Searching crystals of space group Pm-3m that contain fluorine for a chosen effective electron mass

We look for the crystal among 9 crystals of space group Pm-3m that contain fluorine whose effective electron mass is 0.630 mₑ, within 0.040 mₑ, and calculate the effective electron mass of one candidate at a time with PBE in Quantum ESPRESSO.

Earlier calculations supply the band gap for all candidates, and the table below lists them.

| candidate | band gap (eV) |
|---|---|
| CsK3F4 | 5.05 |
| K4IF3 | 4.48 |
| Cd3PbF8 | 2.73 |
| Sr3CdF8 | 4.74 |
| Na4Br3F | 4.15 |
| CsLi3F4 | 3.46 |
| CsNa3F4 | 3.69 |
| BaSr3F8 | 6.50 |
| CdPb3F8 | 4.12 |

Earlier results indicate that, within crystals of space group Pm-3m that contain fluorine, the effective electron mass is mostly smaller where the band gap is larger. This trend guides the selection.

The first candidate is CsNa3F4, and its effective electron mass is 0.542 mₑ. To raise the result, the next candidate is CsLi3F4, whose band gap of 3.46 eV is smaller. It gives 0.635 mₑ. With this result, the search has found the crystal it looks for.